Finding the strain along [11-20] under uniaxial stress that gives Se (P3_121) the wanted minimum direct gap

At which strain along [11-20] under uniaxial stress does the minimum direct gap of Se (P3_121) reach 0.397 eV, within 0.007 eV? I ran PBE+D3(BJ) calculations in GPAW 26.7.0 to find out. Calculations were possible at -2, -1, 0, +1 and +2 %, and at no other settings.

At 0 % the result is 0.476 eV. That's too high, and one run doesn't show which way to go, so the next is at -1 %. It gives 0.430 eV. The last two runs, joined by a straight line, hit the target at roughly -1.7 %. -2 % is the nearest setting I can use, and it gives 0.396 eV. Close enough to the target of 0.397 eV. Done after three runs.

The table below lists every run so far, oldest first.

| strain (%) | minimum direct gap (eV) |
|---|---|
| 0 | 0.476 |
| -1 | 0.430 |
| -2 | 0.396 |